## Which biaxial strain in the (0001) plane gives GaAlAs2 (P3m1) the wanted maximum zone-centre phonon frequency without LO shift

At which biaxial strain in the (0001) plane does the maximum zone-centre phonon frequency without LO shift of GaAlAs2 (P3m1) reach 348 cm⁻¹, within 1 cm⁻¹? We answer this with AM05 calculations in VASP. The available runs cover -2, -1, 0, +1 and +2 % and no other settings.

A first run at 0 % returns 353 cm⁻¹. The value lies above the target. A single run gives no direction, so we try +1 % next and obtain 349 cm⁻¹. This value falls within the tolerance, and the search concludes.